## A target formation energy among crystals that contain indium

Calculations with PBE+U in VASP search 9 crystals that contain indium for a formation energy of −1.53 eV/atom, within 0.06 eV/atom. One candidate is calculated at a time.

Earlier calculations provide the volume per atom of all candidates. They are collected in the table below.

\begin{tabular}{lrr}
\hline
candidate & structure & volume per atom (Å³) \\
\hline
Mn2InO4 & spinel & 12.7 \\
AlInCo2O5 & P6\_3/mmc & 11.8 \\
NaInNiF6 & P321 & 13.3 \\
VInCo2O6 & Cmcm & 14.1 \\
EuIn4Ni & P2\_1/m & 23.7 \\
Zn3InFeO6 & Cm & 12.4 \\
EuIn4Pd & Cmcm & 25.1 \\
VIn6Ge2O9 & I4/mmm & 15.8 \\
MnInCoO4 & C2/c & 12.1 \\
\hline
\end{tabular}

Earlier results for crystals that contain indium show that those with a larger volume per atom mostly have a higher formation energy. This trend guided the choice of candidates. First, NaInNiF6 is tried. It gives a formation energy of −2.71 eV/atom. The result is below the target. So the next candidate has a larger volume per atom: EuIn4Ni, at 23.7 Å³. It gives −0.33 eV/atom. This lies above the target. A smaller volume per atom is needed. VIn6Ge2O9 has 15.8 Å³ and gives −1.50 eV/atom. This is the crystal that was looked for. No further crystals were checked.